### How the pressure sets the density of states near the Fermi level of Cs2TlNiF6 (Fm-3m)

The question is simple: for which pressure does the density of states near the Fermi level of Cs2TlNiF6 (Fm-3m) come to 0.140 states/eV per atom, within a margin of 0.004 states/eV per atom? Calculations with LDA in GPAW supply the answer. Only certain settings are open to the calculations here, namely 0, 5, 10 and 15 GPa.

The opening run is made at 0 GPa and returns 0.229 states/eV per atom. The search began at an extreme setting, and the result came out too high. That leaves settings on one side only. Trying 10 GPa next gives 0.157 states/eV per atom. We are heading the right way but have not gone far enough, so 15 GPa comes next. It gives 0.139 states/eV per atom. That lies within the tolerance, and no further runs are needed. If we interpolate between the runs, the setting for exactly 0.140 states/eV per atom is about 14.72 GPa.